**Locating a desired band gap among crystals that contain lanthanum**

This search covered 8 crystals that contain lanthanum and sought a band gap of 2.85 eV, within 0.20 eV. Each candidate was calculated individually with LAK using VASP. The geometries were taken from an earlier relaxation with LDA. The following table contains the mean atomic mass of all candidates, which was known in advance.

```
candidate               mean atomic mass (u)
LiLaSn2O6 (Pmm2)                       47.93
Ca2LiLaTi4O12 (I4/mmm)                 30.47
LiLaP2O7 (I-4m2)                       29.07
LaAlSi (I4_1md)                        64.66
LaScNb2O8 (C2)                         41.47
LaMgSi (I4_1md)                        63.77
LaTiSi (I4_1md)                        71.62
LaScTaNbO8 (C2)                        48.81
```

The selection relied on a trend observed earlier for crystals that contain lanthanum: where the mean atomic mass was higher, the band gap was mostly smaller.

First, 0.00 eV was obtained for LaTiSi. This result was too low, so a crystal with a lower mean atomic mass was taken next: LiLaSn2O6, with 47.93 u, gave 2.87 eV. This crystal was accordingly the one sought, and no further candidates were examined after two runs.